The task is to find, among 12 crystals of space group Cm, a crystal whose formation energy is −3.256 eV/atom, to within 0.100 eV/atom. Each candidate is calculated in turn with WC in SIESTA. The table below lists the mean nearest-neighbour distance of each candidate, taken from earlier calculations.

| candidate | mean nearest-neighbour distance (Å) |
|---|---|
| Mg2ZnAl3Sb3Te3 | 2.694 |
| TaNbP2 | 2.521 |
| Mg3CdSe2S2 | 2.508 |
| Ge2Sb2Se5 | 2.706 |
| Lu2AlGaO6 | 1.940 |
| Al2Ga3InAs2N4 | 2.046 |
| Ga5InN6 | 1.969 |
| Sc4AlGa2InN8 | 2.160 |
| GaCd2CuSe4 | 2.486 |
| Zr2HfSiO8 | 1.923 |
| Al3Ga3As2P4 | 2.390 |
| In6SbAs5 | 2.659 |

The choice is guided by earlier results for crystals of space group Cm. In these, a larger mean nearest-neighbour distance mostly comes with a higher formation energy.

We begin with TaNbP2. Its formation energy comes out as −1.057 eV/atom.

This is too high, so a crystal with a smaller mean nearest-neighbour distance comes next: Zr2HfSiO8, with 1.923 Å. It gives −3.271 eV/atom.

This matches the target within the tolerance, so this crystal is the one we were looking for.